## Matching a target surface energy within a set of films with (110) faces

Using CHGNet 0.3.0+D3(BJ) in the chgnet package, we work through 8 films with (110) faces, one at a time, in search of a surface energy of 0.911 J/m² within 0.010 J/m². The following table shows the mean nearest-neighbour distance of each candidate, taken from earlier calculations.

\begin{tabular}{lrrr}
\hline
candidate & crystal structure & film & mean nearest-neighbour distance (Å) \\
\hline
Sc2Si2O7(110) & C2/m & 10.1 Å & 1.71 \\
ZnSe(110) & zinc blende & 4.0 Å & 2.39 \\
LiAgTe(110) & half-Heusler & 4.6 Å & 2.76 \\
AlSb(110) & zinc blende & 13.1 Å & 2.63 \\
TaBiO4(110) & I4\_1/amd & 5.3 Å & 1.93 \\
GaP(110) & zinc blende & 7.7 Å & 2.33 \\
MgSiAs2(110) & I-42d & 8.4 Å & 2.38 \\
BeSe(110) & zinc blende & 9.0 Å & 2.15 \\
\hline
\end{tabular}

The choice follows a trend from earlier results for films with (110) faces: where the mean nearest-neighbour distance is larger, the surface energy is mostly lower.

Our first calculation, for LiAgTe(110), gives a surface energy of 0.403 J/m². Since the result is too low, the next candidate has a smaller mean nearest-neighbour distance. We choose TaBiO4(110) (1.93 Å) and obtain 0.719 J/m². To bring the result up, we take a crystal with a smaller mean nearest-neighbour distance, namely Sc2Si2O7(110) at 1.71 Å. Its result is 0.916 J/m². With this value within the tolerance, the search has found its crystal after three runs.